Band gap of Ge2Sb2Te5 (P-3m1) as a function of biaxial strain in the (0001) plane

To locate the biaxial strain in the (0001) plane that brings the band gap of Ge2Sb2Te5 (P-3m1) to 0.235 eV (tolerance 0.005 eV), we carried out a series of LDA calculations with FLEUR. These calculations were performed on structures relaxed earlier with rVV10. Calculations are available only at the following settings: 0, +1, +2 and +3 %.

An initial calculation at 0 % yields 0.334 eV. The first run used the extreme setting and returned a value that was too high. This left settings on a single side of it, of which +1 % was tried next. The result was 0.297 eV. The straight line through the last two points meets the target at roughly +2.7 %. We therefore ran +3 %, the nearest available setting, and obtained 0.233 eV. This agrees with the target of 0.235 eV within the tolerance, and the search ends after three runs.